**Transverse speed of sound of NaI (rock salt) as a function of share of Na replaced by K**

At which share of Na replaced by K does the transverse speed of sound of NaI (rock salt) come to 1.376 km/s, within a tolerance of 0.009 km/s? This is established through calculations with PBEsol using VASP 6.6.1. The set of permitted settings comprises 0, 25, 75 and 100 % and nothing beyond these.

The starting point is 0 %, which gives 1.558 km/s.
The search began at the edge of the range of settings, where the computed value proved too high. All remaining candidates lie on a single side, and among them 75 % is examined next, with a result of 1.405 km/s.
The last two runs, joined by a straight line, indicate the target at roughly 89 %. The closest setting that can be used is 100 %, where the result is 1.380 km/s.
The result is therefore close enough to the target of 1.376 km/s, and the search ends after three runs.

The complete set of runs is given in the table below, in chronological order.

<table>
<tr><th>share replaced (%)</th><th>transverse speed of sound (km/s)</th></tr>
<tr><td>0</td><td>1.558</td></tr>
<tr><td>75</td><td>1.405</td></tr>
<tr><td>100</td><td>1.380</td></tr>
</table>